**Setting the share of Sb replaced by As for a given shear modulus of GaSb (zinc blende)**

The question is at which share of Sb replaced by As the shear modulus of GaSb (zinc blende) reaches 31.01 GPa, within 0.60 GPa. It is answered by PBEsol calculations in GPAW 26.7.0. Runs can be performed at the following settings only: 0, 25, 50, 75 and 100 %.

A first run at 100 % gives 41.74 GPa.
Too high a value was returned by the first run, made at an extreme setting. This left settings on a single side, of which 50 % was taken next. It gave 34.31 GPa.
A straight line through the last two runs reaches the target at about 28 %. The nearest available setting, 25 %, gives 32.42 GPa.
The last two runs are joined by a straight line, which meets the target at about 6 %. The nearest setting, 0 %, gives 30.70 GPa.
The result lies close enough to the target, and no further runs are needed. In total, four runs were made.